## Screening crystals that contain rubidium for a chosen electronic permittivity

Which of these 10 crystals that contain rubidium has an electronic permittivity of 2.810? We accept anything within 0.040 and check candidates one by one with PBE calculations in Quantum ESPRESSO 7.5. We took the structures as relaxed with PBEsol and did not relax them again. Earlier calculations give us the band gap of every candidate, as listed here:

| candidate | structure | band gap (eV) |
|---|---|---|
| RbH | rock salt | 2.893 |
| RbKAlAgF6 | F-43m | 3.132 |
| RbNbO3 | Amm2 | 2.219 |
| Cs3RbH4 | Pm-3m | 1.792 |
| RbKPtCl6 | F-43m | 1.796 |
| RbCdF3 | cubic perovskite | 3.149 |
| RbCl | CsCl type | 5.144 |
| CsRbH2 | P4/mmm | 2.087 |
| RbKH2 | P4/mmm | 2.823 |
| CsRb3H4 | Pm-3m | 2.446 |

Earlier results give a useful rule for crystals that contain rubidium: where the band gap is larger, the electronic permittivity is mostly lower. We let this guide the choice.

1. We start with RbCdF3, and its electronic permittivity comes out as 2.427.
2. As the result falls short of the target, RbKH2, with a smaller band gap of 2.823 eV, is calculated next and gives 2.812.

That matches the target of 2.810, and we can stop after two runs.